Out of 15 crystals that contain oxygen, we want the one with a mean nearest-neighbour distance of 1.986 Å, within 0.020 Å. Calculations use PET-OMat-S+D3(BJ) in UPET and treat one candidate at a time. For each candidate we already have the mean atomic mass, which is shown here.

<table>
<tr><th>candidate</th><th>mean atomic mass (u)</th></tr>
<tr><td>AlGaO3 (Cm)</td><td>28.9</td></tr>
<tr><td>Al6Cd4SO12 (I-43m)</td><td>36.3</td></tr>
<tr><td>Al6MoO12 (R-3)</td><td>23.7</td></tr>
<tr><td>CaTi2PbO6 (P4/mmm)</td><td>43.9</td></tr>
<tr><td>In2O3 (Ia-3)</td><td>55.5</td></tr>
<tr><td>NaNO2 (Imm2)</td><td>17.2</td></tr>
<tr><td>Y2GaInO6 (P-6m2)</td><td>45.8</td></tr>
<tr><td>LaTaO4 (P2/c)</td><td>64.0</td></tr>
<tr><td>Hf3TiO8 (P-43m)</td><td>59.3</td></tr>
<tr><td>Lu2Si2O7 (C2/m)</td><td>47.1</td></tr>
<tr><td>ZrO2 (I4_1/amd)</td><td>41.1</td></tr>
<tr><td>LaMgTlMoO6 (F-43m)</td><td>56.0</td></tr>
<tr><td>ZrGeO4 (C2/m)</td><td>38.0</td></tr>
<tr><td>TaAlPb2O6 (P4/mmm)</td><td>71.8</td></tr>
<tr><td>Ba2ZrTiO6 (Fm-3m)</td><td>51.0</td></tr>
</table>

In earlier work on crystals that contain oxygen, crystals with a higher mean atomic mass mostly had a larger mean nearest-neighbour distance. We rely on this trend, within crystals that contain oxygen, to pick the next candidate.

For LaTaO4, the first crystal we calculate, the mean nearest-neighbour distance is 2.011 Å. That is too high, so the next candidate has a lower mean atomic mass: Hf3TiO8, with 59.3 u. It gives 1.995 Å. With 1.995 Å, Hf3TiO8 is close enough to 1.986 Å. The search took two runs.